**A target transverse speed of sound among crystals that contain fluorine**

Among 12 crystals that contain fluorine, the task is to find a crystal whose transverse speed of sound is 1.698 km/s to within 0.050 km/s. The transverse speed of sound is calculated with PBE, in VASP, candidate by candidate. Each candidate's mean atomic mass is known in advance:

| candidate | mean atomic mass (u) |
|---|---|
| CsRbCd2F6 (Fm-3m) | 55.72 |
| KTiTlF6 (P3m1) | 45.04 |
| Cs2CdF4 (I4/mmm) | 64.89 |
| Cs2NaInF6 (Fm-3m) | 51.76 |
| BaSr3Cl4F4 (I4mm) | 51.50 |
| CaPbF4 (R-3m) | 53.88 |
| RbKGeF6 (P3m1) | 34.58 |
| BaSrF4 (P4/mmm) | 50.16 |
| MgSc4ZnN4F4 (F-43m) | 28.68 |
| KCoF3 (cubic perovskite) | 31.01 |
| NaInF4 (R-3m) | 35.63 |
| RbMnF3 (cubic perovskite) | 39.48 |

The choice is guided by earlier results for crystals that contain fluorine: where the mean atomic mass is higher, the transverse speed of sound is mostly lower.

Starting with CaPbF4, the calculated transverse speed of sound is 2.164 km/s.

Too high, so the search moves to a higher mean atomic mass and takes Cs2CdF4, with 64.89 u. The result is 1.664 km/s.

Close enough to 1.698 km/s, so this crystal is the one looked for.